Sought: the pressure at which the density of InCoNi (P6_3/mmc) reaches 10.1 g/cm³, within 0.1 g/cm³. This is answered by calculations with PBE in VASP. Calculations are possible at 0, 4, 8, 12 and 16 GPa and at no other setting.

The search begins at 0 GPa, which gives 9.1 g/cm³. The value so far is too low. Since pressure raises the density, 8 GPa was run next. It gave 9.6 g/cm³. A straight line through the two latest results meets the target at about 16.0 GPa. The setting 16 GPa is taken as nearest and gives 10.1 g/cm³. This is within the tolerance of the target, and the search ends.

All runs described above are listed below in the order in which they were made.

```
pressure (GPa)  density (g/cm³)
0                           9.1
8                           9.6
16                         10.1
```